## Adjusting the shear strain between [1-100] and [11-20] to reach a set band gap in Al4C3 (R-3m)

To establish the shear strain between [1-100] and [11-20] that gives Al4C3 (R-3m) a band gap of 7.07 eV (tolerance 0.01 eV), a series of LC-ωPBE calculations was performed with VASP 6.6.1. Prior to these calculations, all structures were relaxed with HSE06. Runs are available at 0, +1.2, +2.4 and +3.6 % and at no other settings.

We began at 0 %, which yielded 7.26 eV. An extreme setting was used for the first run, and its value exceeded the target. The remaining candidates therefore all lay to one side of it. Moving to +1.2 % gave 7.18 eV. The last two results, joined by a straight line, point to about +2.8 %. A calculation at the nearest available setting, +2.4 %, gave 7.08 eV. With this value inside the tolerance, the search was concluded.